The task is to find the biaxial strain in the (0001) plane at which Al2PN (R3m) has a mean nearest-neighbour distance of 2.0339 Å, to within 0.0010 Å. Each run uses PBE+D3(BJ) in VASP. Runs can only be done at -2, -1, 0, +1 and +2 %. Nothing in between is available.

We start at 0 % and obtain 2.0242 Å.
So far the result is too low. It is known that stretching a crystal usually moves its atoms apart. This points to +1 % as the next setting, and it gives 2.0306 Å.
Not far enough yet, so the search moves on to +2 %, which gives 2.0370 Å.
The search ends without a setting inside the tolerance. 2.0339 Å falls between the results for +1 % and +2 %. Closest: +2 %, with 2.0370 Å. Interpolating linearly between the two gives roughly +1.5 %.